# Among crystals of space group P-3m1: a crystal with a specified elastic constant C33

Among 11 crystals of space group P-3m1, the task is to find a crystal whose elastic constant C33 is 57.12 GPa to within 10.00 GPa. The elastic constant C33 is calculated with PET-OMAD-S, in UPET, candidate by candidate.

The mean nearest-neighbour distance of each candidate, from earlier calculations, is listed below.

| candidate | mean nearest-neighbour distance (Å) |
|---|---|
| HfTi2C2N | 2.17 |
| Al3Pt2 | 2.51 |
| CaHg2Sb2 | 2.92 |
| Nb4AlRuC2 | 2.32 |
| ZrV2N3 | 2.09 |
| SrCd2As2 | 2.80 |
| Zr3CN2 | 2.28 |
| Zn2PbN2 | 2.20 |
| Ti2VC3 | 2.10 |
| Sr2TiNbSe6 | 2.72 |
| CaBe2As2 | 2.43 |

In crystals of space group P-3m1, as earlier results show, a lower elastic constant C33 mostly accompanies a larger mean nearest-neighbour distance. The search uses this as a guide.

The first candidate is Zr3CN2, with an elastic constant C33 of 380.73 GPa.

That is too high. The next candidate has a larger mean nearest-neighbour distance: CaHg2Sb2 (2.92 Å), which gives 53.72 GPa.

That matches the target of 57.12 GPa within the tolerance, so this is the crystal looked for, found after two runs.